We want to find the biaxial strain in the (001) plane that brings the volume per atom of Sr2NbRuO6 (I4/m) to 12.142 Å³, within 0.010 Å³. The volume per atom is calculated with PBEsol, using SIESTA. Runs are possible at -1.5, -1, -0.5 and 0 % and at no other setting.

The search begins at -1 %. The result is 12.211 Å³. With the result too high, the choice of the next setting follows from the fact that stretching a crystal usually gives it more volume. Running -1.5 % gives 12.135 Å³. That is within the accepted range of the target, so the search finishes here. If one interpolates between the runs, the 12.142 Å³ mark would be hit at roughly -1.454 %.